Using r2SCAN in VASP 6.6.1, runs at several settings of biaxial strain in the (010) plane are made until the volume per atom of ZrTiO4 (P2/c) lies within 0.010 Å³ of 10.357 Å³. At settings other than -3, -2, -1 and 0 %, no runs are possible.

The first run, at 0 %, gives 10.634 Å³. So far the result is too high, and stretching a crystal usually gives it more volume. This points to -1 % as the next setting. It gives 10.543 Å³. Next comes -3 %, the available setting nearest to -3.0 %, where a straight line through the last two runs reaches the target. It gives 10.363 Å³. This is within the tolerance, so the search ends here.